Problem: find one of 8 crystals of space group P3m1 with a maximum zone-centre phonon frequency without LO shift of 311.66 cm⁻¹, allowing 10.00 cm⁻¹. Calculations use PBEsol in VASP, one candidate at a time. The table lists the mean nearest-neighbour distance of every candidate, taken from earlier calculations.

| candidate | mean nearest-neighbour distance (Å) |
|---|---|
| HfCdN2 | 2.1658 |
| MgCdHgTe3 | 2.8014 |
| ScGaInN3 | 2.2061 |
| Ta2GeSn | 2.6781 |
| Cd5Hg3SeS7 | 2.5397 |
| MgZn3Se2S2 | 2.3912 |
| ZrHfSO | 2.4114 |
| Mg3HgSeS3 | 2.4785 |

The choice is guided by a trend seen in earlier results for crystals of space group P3m1: a larger mean nearest-neighbour distance mostly comes with a lower maximum zone-centre phonon frequency without LO shift.

We begin with HfCdN2 and obtain 659.69 cm⁻¹. This result is too high. A crystal with a larger mean nearest-neighbour distance is tried next. That is Cd5Hg3SeS7, with a mean nearest-neighbour distance of 2.5397 Å. It gives 291.61 cm⁻¹. The line through the two most recent results reaches the target near a mean nearest-neighbour distance of 2.5193 Å. We take Mg3HgSeS3 (2.4785 Å) and obtain 373.66 cm⁻¹. The search stops here after three runs. The rule and the data collected up to this point place the mean nearest-neighbour distance of the wanted crystal between 2.4785 Å and 2.5397 Å, and none of the remaining candidates falls in that range. Of all results, Cd5Hg3SeS7's value of 291.61 cm⁻¹ came closest.